Using PBEsol in VASP 6.6.1, we calculate the formation energy of 10 crystals of 5 elements one by one until a value of -0.5511 eV/atom, within 0.0900 eV/atom, is found. We begin from the mean nearest-neighbour distance of the candidates, taken from earlier calculations and given in the table that follows.

| candidate | mean nearest-neighbour distance (Å) |
|---|---|
| LiZnPTe2Se2 (C2) | 2.37 |
| KLaZrRuO6 (F-43m) | 2.14 |
| Mg5ZnHg4Te6S4 (Pm) | 2.62 |
| AlGa3InSb4As (Cm) | 2.59 |
| Cs4LiV2AgO8 (Cm) | 2.09 |
| Zn3CdTeSeS2 (Cm) | 2.41 |
| Co2NiPtSi2Ge2 (Pmm2) | 2.37 |
| Sr4HfTiNb2O12 (I4/mmm) | 2.15 |
| Na2Li2ScNbN4 (Pm) | 2.08 |
| ScTiRuBiO6 (R3) | 2.00 |

Among crystals of 5 elements, a larger mean nearest-neighbour distance mostly goes with a higher formation energy, as earlier results show. This tells us which candidates to try first. For Sr4HfTiNb2O12, the first candidate, the calculation yields -3.1761 eV/atom. Too low. Following the rule of thumb, we move to a larger mean nearest-neighbour distance and calculate AlGa3InSb4As (2.59 Å), which gives -0.1363 eV/atom. Since the value is too high, we choose Zn3CdTeSeS2, which has a smaller mean nearest-neighbour distance of 2.41 Å. The calculation yields -0.5794 eV/atom. This is close enough to the target of -0.5511 eV/atom, so this is the crystal we set out to find.